The task was to find, by calculation with PBE in CP2K, the biaxial strain in the (001) plane at which PtGe (Pnma) has a density of 12.936 g/cm³ within 0.009 g/cm³. I should say that runs are possible at -0.5, 0, +0.5 and +1 % and at nothing in between.

The first setting tried was 0 %, and it gave 13.051 g/cm³. The value so far is too high. Since stretching a crystal usually lowers its density, the next setting belongs on the side that corrects this, so I tried +1 %, which gives 12.931 g/cm³. This result is close enough to 12.936 g/cm³, so no further runs are needed. The search took two runs in total. Between the runs, an interpolation puts exactly 12.936 g/cm³ at about +0.958 %.